For Si (diamond), the share of Si replaced by C giving a density of 3.30 g/cm³, with a tolerance of 0.06 g/cm³, was searched for. The calculations were carried out at the PBEsol level using GPAW. Only the settings 0, 37.5, 62.5, 87.5 and 100 % can be used for the runs.

At 87.5 %, a value of 3.42 g/cm³ was obtained in the first run. The first value lies above the target. To establish which way to proceed, a second run was carried out at 100 %. The result was 3.56 g/cm³.

The value moved away from the target with the last step. A run at 62.5 %, on the opposite side, gave 3.27 g/cm³. The tolerance is met, and the search is concluded with three runs in total. The setting at which exactly 3.30 g/cm³ would be obtained is estimated by interpolation at about 67.5 %.